### Finding the biaxial strain in the (010) plane that gives Ta2W3N5 (Cm) the wanted volume per atom

At which biaxial strain in the (010) plane does the volume per atom of Ta2W3N5 (Cm) reach 10.68 Å³, within 0.03 Å³? I ran MACE-MPA-0 calculations in MACE to find out. The runs are limited to the following settings: -1.5, 0, +1.5 and +3 %.

The first calculation, at 0 %, gives 10.29 Å³.

The value so far is too low. Since stretching a crystal usually gives it more volume, the next run goes to +3 %, which gives 10.68 Å³. Close enough to the target of 10.68 Å³. Done after two runs.